### Volume per atom of Ga2In2Se3S (P3m1) as a function of pressure

The task is to determine the pressure that brings the volume per atom of Ga2In2Se3S (P3m1) to 25.2 Å³, allowing a deviation of 0.1 Å³. Each run is a PBE+D3(BJ) calculation in GPAW 26.7.0. Consider only 0, 0.5, 1 and 2 GPa, since runs at any other setting are not possible here.

Start with 0 GPa. The result is 26.0 Å³. The value so far is too high. Since pressure lowers the volume per atom, the next setting is 1 GPa. It gives 25.2 Å³. Since this agrees with the target 25.2 Å³ within the tolerance, the search stops here.